Among 9 crystals that contain tantalum, we seek one whose mean nearest-neighbour distance is 2.80 Å, to within 0.01 Å. Each candidate is calculated in turn with SevenNet-0, using SevenNet. The table below gives the mean atomic mass of every candidate, which is known beforehand.

| candidate | structure | mean atomic mass (u) |
|---|---|---|
| TaRuPb2O6 | P4/mmm | 79.2 |
| TaNbPb2O6 | P4/mmm | 78.4 |
| RbLiTa2O6 | Amm2 | 55.0 |
| K2TaSbO6 | P4/mmm | 47.7 |
| TaMo | CsCl type | 138.4 |
| Y3TaO7 | Cmme | 50.9 |
| TaMo3C4 | Pm-3m | 64.6 |
| TaSi3Ge4 | P-43m | 69.5 |
| Ta2CN | P-6m2 | 97.0 |

Since earlier results for crystals that contain tantalum show that a higher mean atomic mass mostly accompanies a larger mean nearest-neighbour distance, we let the mean atomic mass guide the choice.

Starting with Ta2CN, we obtain 2.24 Å. Too low a value calls for a higher mean atomic mass. The next candidate is TaMo, at 138.4 u, and it yields 2.80 Å. The result matches the target of 2.80 Å within the tolerance, so this is the crystal we were looking for.